At which thickness of a film with (001) faces does Pt (fcc) reach a mean nearest-neighbour distance of 2.701 Å, within 0.002 Å? This is determined by calculations with PBEsol in SIESTA. No runs are provided outside the set 3.9, 7.8, 11.7 and 15.6 Å.

The first run, at 15.6 Å, gives 2.749 Å. 11.7 Å is run second. The first run used an extreme setting and gave too high a value, which leaves only settings on one side. The value for 11.7 Å is 2.743 Å. Continuing in the same direction, the run at 7.8 Å gives 2.731 Å. The previous step was too small. Going further, to 3.9 Å, gives 2.701 Å. The result matches 2.701 Å within the tolerance. The search ends after four runs.